The question here concerns ZnS (wurtzite): what biaxial strain in the (0001) plane brings its minimum direct gap to 2.070 eV, give or take 0.010 eV? Calculations with PBEsol, carried out in FLEUR MaX-R8.1, provide the answer. In answering it, we can draw only on calculations at 0, +1, +2 and +3 %, the settings at which runs are possible.

At 0 %, the initial run gives a value of 2.173 eV. An extreme setting was used for the first run, and the value it produced is too high. This leaves settings on one side only, and the natural next step is +1 %. That run gives 2.155 eV. Moving further in the same direction, to +2 %, follows from the last step having come up short. The result there is 2.064 eV. Since this is within the tolerance, no further runs are needed, and the search ends after three runs.